To find the thickness of a film with (11-20) faces at which the density of states near the Fermi level of CoPt (R-3m) comes to 1.339 states/eV per atom, give or take 0.004 states/eV per atom, I did a series of LDA runs in the unnamed code. Runs are possible at 5.3, 6.6, 8 and 9.3 Å and at no other settings.

The first run, at 6.6 Å, gives 1.326 states/eV per atom. The result is too low. I made a second run at 9.3 Å to find the direction, and it gives 1.259 states/eV per atom. This went the wrong way, and the next run is at 5.3 Å instead, with 1.339 states/eV per atom. That is within the tolerance, so the search ends here.